**Volume per atom of Al3Co2Cu (C2/m) as a function of biaxial strain in the (001) plane**

The aim is to find the biaxial strain in the (001) plane at which Al3Co2Cu (C2/m) has a volume per atom of 12.486 Å³ to within 0.030 Å³. Each run is a PBE calculation in SIESTA. Calculations are available only at -3.6, -2.4, -1.2 and 0 %.

A first calculation at 0 % returns 12.685 Å³.

The value so far is too high. Since stretching a crystal usually gives it more volume, the next run uses -1.2 %, which gives 12.478 Å³.

With the result this close to 12.486 Å³, within the tolerance, no further runs are needed. The search took two runs.